Finding a crystal with a chosen band gap among crystals of space group R3 that contain oxygen

The question here is which of 12 crystals of space group R3 that contain oxygen has a band gap of 1.636 eV, within 0.200 eV. The band gap is calculated one candidate at a time with optB88-vdW in VASP. Before these calculations, all structures were relaxed with PBE. Each candidate's mean atomic mass, which is known beforehand, is given below.

```
candidate  mean atomic mass (u)
Li2ZrWO6                     38
TiRu2BiO6                    55
LuAl3O6                      35
TaNbAg2O6                    59
Li2WSnO6                     41
TiAl2BiO6                    41
NbVAg2O6                     46
Ti2MnNiO6                    31
Al3GaO6                      25
Li2TiWO6                     34
Sc3GaO6                      30
Sc2RuBiO6                    50
```

For crystals of space group R3 that contain oxygen, previous results indicate that the band gap is mostly smaller where the mean atomic mass is higher. This trend is used to choose candidates.

Starting with TiRu2BiO6, we obtain a band gap of 0.000 eV. To bring the value up, we go to a lower mean atomic mass. The candidate NbVAg2O6, at 46 u, gives 1.607 eV. The search is complete after two runs, with this crystal as the result.